# Worked exercise: searching crystals that contain hydrogen for a given elastic constant C44

The task is to find, among 14 crystals that contain hydrogen, one whose elastic constant C44 is 52 GPa to within 2 GPa. Each candidate is calculated in turn with PBE in VASP. The table below lists the formation energy for each candidate, taken from earlier calculations.

\begin{tabular}{lrr}
\hline
candidate & structure & formation energy (eV/atom) \\
\hline
AlH3 & R-3c & -0.0037 \\
AlH3 & Fd-3m & -0.0130 \\
GaH2F & P4/mmm & -0.6657 \\
VH2 & fluorite & -0.2095 \\
Na2HCl & R-3m & -0.9715 \\
BaLiPdH3 & P6\_3/mmc & -0.4413 \\
RbNaHI & P4mm & -0.7812 \\
Cs2SnH6O6 & R-3 & -1.3206 \\
TiH2 & I4/mmm & -0.4901 \\
NaLiSiH6 & F-43m & -0.0823 \\
RbKH2 & R-3m & -0.1744 \\
Sr2PH & P4/mmm & -0.8151 \\
KNaHI & P4mm & -0.7695 \\
Rb2KScH6 & Fm-3m & -0.2703 \\
\hline
\end{tabular}

We can be guided by a trend seen before in crystals that contain hydrogen: those with a higher formation energy mostly have a higher elastic constant C44. Starting with NaLiSiH6, we find an elastic constant C44 of 22 GPa. The value falls short, which points to a crystal with a higher formation energy. For AlH3 (R-3c) (formation energy -0.0037 eV/atom) the calculation yields 51 GPa. We have found the crystal we were looking for, which ends the search.